The aim of this part of the work was to locate the strain along [0001] under uniaxial stress for which the uniaxial stress of MgPbSeS (R3m) equals -1.8 GPa within a tolerance of 0.2 GPa. The calculations were carried out with LDA in CP2K 2026.2. Since runs are possible only at -2.4, -1.2, +1.2 and +2.4 %, the answer is restricted to these values.

We began at +1.2 %, where the calculation yields 0.9 GPa. It is known that more stretching needs more tensile stress. As the current result was too high, this pointed to -1.2 % as the next setting, and the run there gave -0.9 GPa. The straight line defined by the last two results crosses the target at approximately -2.4 %, so the next run was made at -2.4 %, the nearest available setting. It yields -1.8 GPa. The result is thus within the tolerance, and the search concluded after three runs in total.